Calculations with PET-OMat-S, carried out in UPET 0.3.1 for one candidate after another, are used to find which of 9 crystals that contain carbon has an elastic constant C11 of 102.58 GPa within 20.00 GPa.

Each candidate has a formation energy known from earlier calculations. These values appear in the following table.

```
candidate  structure  formation energy (eV/atom)
TaCr2CN2        P3m1                     −0.4962
Ta3MoC4        Pm-3m                     −0.4414
Si3GePbC5        R3m                      0.3619
TiSiSnC         P3m1                      0.5574
Sc6AlGaC2     P4/mmm                     −0.6535
Si14SnC        P-42m                      0.1051
Hf2TiC3        P-3m1                     −0.9241
W2SiC           R-3m                      0.1038
TaNbCr2C2       P3m1                     −0.2463
```

Earlier results for crystals that contain carbon show that those with a higher formation energy mostly have a lower elastic constant C11. This trend guides the choice of candidates. The search starts with Sc6AlGaC2. Its elastic constant C11 is 213.15 GPa. The result lies above the target. The next candidate therefore has a higher formation energy, namely Ta3MoC4 at −0.4414 eV/atom, and gives 656.41 GPa. The step to Ta3MoC4 did not bring the value closer to the target, despite the rule of thumb. Evidently the formation energy is not the only factor, and the search proceeds. With the last value too high, TiSiSnC is taken next, as its formation energy (0.5574 eV/atom) is higher. The calculation yields 106.86 GPa. Since this falls within the tolerance, the search is complete and this crystal is the answer.